### Which of the crystals that contain gallium has the effective hole mass we want

We search 11 crystals that contain gallium for an effective hole mass of 0.19 mₑ, within 0.02 mₑ, calculating one candidate at a time with r2SCAN in GPAW 26.7.0. The structures we start from come out of an earlier relaxation with PBE, not with the method used here.

Here is the band gap for each candidate, taken from earlier calculations.

| candidate | structure | band gap (eV) |
|---|---|---|
| GaCuS2 | I-42d | 1.035 |
| Al3Ga2As3P2 | Imm2 | 1.685 |
| Al2GaSb2As | P3m1 | 0.467 |
| Al2GaSbAs2 | I-4m2 | 1.222 |
| Al3GaIn2N6 | P31m | 1.867 |
| Al2GaAs2P | I-4m2 | 1.749 |
| AlGa7As8 | Cm | 0.762 |
| Al2GaIn3As4P2 | C2 | 1.014 |
| Al3Ga3As2P4 | Pmm2 | 1.704 |
| AlGaInAs3 | P3m1 | 0.444 |
| ZnGa4HgS8 | C2 | 2.065 |

For crystals that contain gallium, earlier results tell us something useful: when the band gap is larger, the effective hole mass is mostly larger too. So we let the band gap steer the search. We try Al3GaIn2N6 first and find 0.52 mₑ. Too high. We move to a smaller band gap and take AlGa7As8, whose band gap is 0.762 eV. It gives 0.11 mₑ. Fitting a straight line to the last two results, we land at a band gap of roughly 0.978 eV. Among those left, Al2GaIn3As4P2 is closest with 1.014 eV, and it gives 0.16 mₑ. If we draw a straight line through the last two points, the target sits near a band gap of 1.165 eV. The closest remaining candidate is Al2GaSbAs2, at 1.222 eV, and it gives 0.18 mₑ. This crystal fits 0.19 mₑ, and the search ends here after four runs.